Target: a maximum zone-centre phonon frequency without LO shift of 425 cm⁻¹, within 9 cm⁻¹, among 10 crystals that contain titanium. Method: PET-MAD-S 1.6 in UPET, one candidate per run.

Before the search starts, the volume per atom of the candidates is already available from earlier calculations. The values are collected here.

```
candidate          volume per atom (Å³)
BaTiO3 (R3m)                       13.0
Ti4ZnGeC2 (P-6m2)                  13.4
Ti3Ir (Pm-3n)                      15.7
HfTi4N5 (Immm)                     10.0
TiNbCN (P-6m2)                     12.3
Ti3NbN4 (P4/mmm)                    9.9
TiPb3F10 (Pmmm)                    13.5
Ti2W3CN4 (P3m1)                    10.0
TiTaSi2 (Pm)                       15.3
Ti5C2N3 (R-3m)                      9.8
```

A guide for the search comes from earlier results for crystals that contain titanium. Within this group, a larger volume per atom mostly goes with a lower maximum zone-centre phonon frequency without LO shift. Candidate 1 is Ti4ZnGeC2, giving 638 cm⁻¹. The value is too high. We move to a larger volume per atom and take Ti3Ir (15.7 Å³), which gives 314 cm⁻¹. A linear estimate from the last two results places the target near a volume per atom of 14.9 Å³. The closest remaining candidate is TiTaSi2, with 15.3 Å³, which yields 419 cm⁻¹. TiTaSi2 meets the target of 425 cm⁻¹ with 419 cm⁻¹, after three runs.